We want to find the biaxial strain in the (0001) plane at which C (P6_3/mmc) has a density of 2.28 g/cm³, give or take 0.01 g/cm³. To find it, we run GFN1-xTB calculations in tblite 0.8.0. The available settings are limited to -1, 0, +1 and +2 %.

The first run, at 0 %, gives 2.33 g/cm³.

Our current value is too high, and stretching a crystal usually lowers its density. The search therefore moves to +1 %, which gives 2.29 g/cm³. That is within the tolerance, so the search ends here.